## Finding the pressure that gives GePb3S4 (P4/mmm) the wanted lattice parameter a

Using PET-MAD-S 1.6 in UPET, we search for the pressure that gives GePb3S4 (P4/mmm) a lattice parameter a of 4.114 Å, within 0.003 Å. Only the settings 0, 1, 2 and 3 GPa were available for the calculations.

We start at 0 GPa, which gives 4.158 Å. The value so far is too high. Since pressure usually shortens the lattice parameters, the next setting should lie on the side that corrects this, so we try 1 GPa, which gives 4.135 Å. A straight line through the last two runs reaches the target at about 1.9 GPa. The nearest available setting is 2 GPa, which gives 4.114 Å. Since the result now agrees with the target within the tolerance, no further runs are needed.